### Biaxial strain in the (100) plane and the strain normal to the plane of CuAgPdSn (Pm)

The aim was to find the biaxial strain in the (100) plane at which the strain normal to the plane of CuAgPdSn (Pm) reached -1.938 %, within 0.400 %. Each run was a SevenNet-0 calculation in SevenNet 0.13.0. Only -2.4, -1.2, +1.2 and +2.4 % were available as settings for the runs.

The starting point was -2.4 %, where the value came out as 3.836 %.

At this point the result was too high. It is known that a crystal that is stretched in a plane usually gets thinner across it, so the search moved to +1.2 %. This gave -1.723 %.

That value was close enough to -1.938 %, and the search stopped there, having taken two runs.